### Finding the biaxial strain in the (10-10) plane that gives In6As5N (P31m) a chosen density

The aim here is to find the biaxial strain in the (10-10) plane at which the density of In6As5N (P31m) reaches 5.904 g/cm³, to within 0.007 g/cm³. This was done with calculations using PBEsol in the unnamed code. It should be said that runs could only be carried out at -1, -0.5, 0, +0.5 and +1 %, and no intermediate settings were considered.

The first run, at 0 %, gives 5.844 g/cm³. It is known that stretching a crystal usually lowers its density. As the result up to this point was too low, this pointed towards -1 %, which gave 5.909 g/cm³. This lies close enough to the target of 5.904 g/cm³, and the search was therefore stopped after two runs. If the runs are interpolated, a value of exactly 5.904 g/cm³ would occur at roughly -0.923 %.